# Finding a target minimum direct gap among crystals that contain nitrogen

We search 12 crystals that contain nitrogen for a minimum direct gap of 4.56 eV within 0.20 eV, running PBE+rVV10L in VASP on one candidate after another. Each candidate's mean atomic mass is already known and appears below.

| candidate | structure | mean atomic mass (u) |
|---|---|---|
| Ti2N2O | Cmc2_1 | 28 |
| Sc2AlN3 | P-3m1 | 26 |
| Sc3InN4 | Pm-3m | 38 |
| ScAlGa2N4 | P-42m | 33 |
| AlBN2 | P-6m2 | 16 |
| LuSbN2F2 | P-4m2 | 60 |
| Ge2N2O | Cmc2_1 | 38 |
| AlBAsN | R3m | 32 |
| GaN | zinc blende | 42 |
| BN | P-6m2 | 12 |
| AlBN2 | P3m1 | 16 |
| Si5GeN8 | F-43m | 23 |

The choice draws on earlier results for crystals that contain nitrogen: where the mean atomic mass is higher, the minimum direct gap is mostly smaller.

The search begins with LuSbN2F2. Its minimum direct gap comes out at 0.42 eV.

That is too low, so the next candidate has a lower mean atomic mass: Si5GeN8, at 23 u. It gives 3.49 eV.

Too low. The next choice is AlBN2 (P-6m2), with a lower mean atomic mass of 16 u, and it returns 2.44 eV.

The result for AlBN2 (P-6m2) moves away from the target, against the rule of thumb, so mean atomic mass is not the only factor. The search continues. To raise the value, we pick a crystal with a lower mean atomic mass, BN at 12 u. It gives 4.46 eV.

That value meets the target, which identifies this crystal and ends the search.